Here it is shown how one of 11 crystals of space group I-42d that contain sulfur can be found with a maximum zone-centre phonon frequency without LO shift within 10.00 cm⁻¹ of 629.82 cm⁻¹. Each calculation is made with PBE in VASP and covers a single candidate.

The volume per atom of each candidate is known from earlier calculations and is listed in the following table.

```
candidate  volume per atom (Å³)
GaCuS2                    19.19
AlAgS2                    21.62
LiInS2                    23.32
SnS2                      30.77
AlCuS2                    18.79
SiS2                      23.12
InAgS2                    25.23
LiBS2                     14.88
AgBS2                     16.33
ZnBeS2                    17.10
AgGaS2                    22.10
```

Among crystals of space group I-42d that contain sulfur, a larger volume per atom has mostly been found together with a lower maximum zone-centre phonon frequency without LO shift in earlier results. The search is guided by this rule.

The first candidate is AgGaS2, for which a maximum zone-centre phonon frequency without LO shift of 332.49 cm⁻¹ is obtained. The value is too low. The next candidate is therefore LiBS2, whose volume per atom of 14.88 Å³ is smaller, and 670.40 cm⁻¹ is found for it. The next candidate is chosen with a straight line through the last two results, which meets the target at a volume per atom of about 15.75 Å³. This is closest to AgBS2 (16.33 Å³), which gives 625.26 cm⁻¹. With this crystal the target is reached, so no further candidates need to be calculated.